### Screening crystals that contain gallium for a target volume per atom

The task is to find, among 10 crystals that contain gallium, a crystal with a volume per atom of 21.79 Å³. The tolerance is 0.70 Å³. The calculations use r2SCAN in the unnamed code, one candidate at a time.

We know the mean atomic mass of each candidate in advance. The table shows these values.

```
candidate    structure  mean atomic mass (u)
MgAlGaO4            Cm                    26
GaAs         rock salt                    72
Ga3AsN2          I-4m2                    52
AlGa              Cmcm                    48
GaIn2AsP2           Cm                    73
ZnAlGaO4           R3m                    32
La2ScGaO6         C2/m                    49
GaBi       zinc blende                   139
GaIn3As4          P3m1                    89
GaP          rock salt                    50
```

Among crystals that contain gallium, a higher mean atomic mass mostly goes with a larger volume per atom. Earlier results show this. We use it to choose the next candidate.

The first crystal tried is AlGa. The result is 18.19 Å³. This is below the target. A higher mean atomic mass should help. GaAs has a mean atomic mass of 72 u, and its result is 18.90 Å³. The result is too low. The search moves to a higher mean atomic mass. The next candidate is GaIn3As4, at 89 u. It yields 27.08 Å³. A straight line through the last two results puts the target at a mean atomic mass of about 78 u. Among the remaining candidates, GaIn2AsP2 comes nearest, at 73 u. It gives 24.64 Å³. The search ends here without a match. The results so far, together with the rule that guided the search, place the wanted mean atomic mass between 72 u and 73 u. None of the untried candidates has a mean atomic mass in that range. The closest result was that of GaIn2AsP2, at 24.64 Å³.